To find a crystal among 12 crystals that contain germanium with a minimum direct gap of 0.954 eV (within 0.100 eV), candidates were calculated one after another at the LDA level using SIESTA.

For each candidate, the table below gives the volume per atom obtained in earlier calculations.

| candidate | structure | volume per atom (Å³) |
|---|---|---|
| HfSiGe2O8 | Pmmm | 9.7 |
| Si7Ge4Sn | Cm | 21.7 |
| HfGeSn2N4 | Cm | 15.0 |
| ScGeBiTe4 | R3m | 29.3 |
| Si9Ge | I-4m2 | 20.2 |
| SiGe2C3 | P3m1 | 11.5 |
| GeSiC2 | P3m1 | 11.0 |
| SiGeO4 | I4_1md | 8.5 |
| Sc2Ge2O5 | P-3m1 | 12.4 |
| HfMnIrGe | F-43m | 14.1 |
| ZnGeO3 | R-3c | 10.5 |
| SiGe2SnO8 | Pmmm | 9.7 |

Since earlier results for crystals that contain germanium show that a larger volume per atom mostly goes with a smaller minimum direct gap, the candidates are chosen with this in mind.

The first candidate is HfSiGe2O8, with a calculated minimum direct gap of 1.533 eV. With the result above the target, we turned to HfMnIrGe, whose volume per atom of 14.1 Å³ is larger, and found 0.146 eV. A linear estimate from the last two results places the target near a volume per atom of 11.5 Å³. The closest remaining candidate is SiGe2C3, with 11.5 Å³. It gives 2.282 eV. On a linear estimate, the target should be met at a volume per atom near 13.1 Å³. Sc2Ge2O5, with a volume per atom of 12.4 Å³, is the nearest of the remaining crystals and gives 0.908 eV. The search therefore ends with this crystal, which is the one that was sought.